Screening crystals of four elements for a target minimum direct gap

We search 11 crystals of four elements for one with a minimum direct gap of 2.12 eV, give or take 0.10 eV, running PBE in SIESTA 5.4.2 for one candidate at a time.

The mean nearest-neighbour distances of the candidates come from earlier calculations and are listed below.

```
candidate    structure  mean nearest-neighbour distance (Å)
Al5Sb2As2P         R3m                                2.508
ZrHfTi2O8           Pm                                1.910
Ba3MgP2O        P4/mmm                                2.595
Li2YTe2F          Cmmm                                2.645
Al3Ga3In2N8         Cm                                1.955
VCu3Se2S2         Cmm2                                2.302
Sc3AlGa2N6          Cm                                1.989
La2LuYO6            Pm                                2.306
ScAl2GaO6           R3                                1.920
LuMgScO4          I4mm                                1.946
Li2TiSiO5       P4/nmm                                1.764
```

Earlier results for crystals of four elements show that those with a larger mean nearest-neighbour distance mostly have a smaller minimum direct gap. This guides the choice of candidates.

Al5Sb2As2P goes first, with a minimum direct gap of 0.55 eV.

The result lies below the target. Next is VCu3Se2S2, whose mean nearest-neighbour distance is smaller (2.302 Å), and it yields 1.19 eV.

From the last two results, a straight line places the target at a mean nearest-neighbour distance of about 2.003 Å. Sc3AlGa2N6, with 1.989 Å, lies closest and yields 2.76 eV.

End of search: three runs give no match. Going by the rule and the results, the wanted crystal needs a mean nearest-neighbour distance from 1.989 Å to 2.302 Å. The remaining candidates all lie outside that window, and Sc3AlGa2N6 comes closest with 2.76 eV.